The question considered here is which of 10 crystals of space group I4/mmm reaches a transverse speed of sound of 2.338 km/s to within 0.070 km/s. Calculations in the unnamed code with PBEsol address it, candidate by candidate.

Earlier calculations provide the volume per atom for every candidate. These values are collected below.

```
candidate   volume per atom (Å³)
Ba2CuTeO6                 13.299
Ti4CN2                    10.765
FeSiGe                    13.064
ThCo2Si2                  15.238
Al4Co2RhRu                12.237
Ba8Bi4H2O                 33.925
Ca4Bi2O                   25.752
MnFe2Pt5                  14.080
MoSn2                     19.106
V3Cu2                     12.334
```

In selecting candidates, use is made of the observation, based on earlier results for crystals of space group I4/mmm, that a larger volume per atom is mostly associated with a lower transverse speed of sound. As the first candidate, MoSn2 is calculated, yielding a transverse speed of sound of 3.168 km/s. Since the result exceeds the target, the next candidate is chosen with a larger volume per atom. This is Ca4Bi2O, with a volume per atom of 25.752 Å³, and its calculation yields 2.401 km/s. As this value is within the tolerance of the target, the search is concluded, and this crystal is the one sought.